**Which pressure gives Hf2TiO6 (P-3m1) the wanted lattice parameter c**

The lattice parameter c of Hf2TiO6 (P-3m1) is to be brought to 8.39 Å (tolerance 0.01 Å) by varying the pressure. Each run uses r2SCAN in the unnamed code. The calculations can be done at 0, 5, 10, 15 and 20 GPa and at no other settings.

Starting at 0 GPa, the result is 8.53 Å.

Current value: too high. Since pressure usually shortens the lattice parameters, the next setting is 10 GPa. Result: 8.43 Å.

A linear estimate gives about 14.0 GPa. Run at 15 GPa, nearest possible: 8.38 Å.

That meets the target 8.39 Å within tolerance. Search stopped after three runs.

Each of the runs above appears in the following table, earliest first.

```
pressure (GPa),c (Å)
0,8.53
10,8.43
15,8.38
```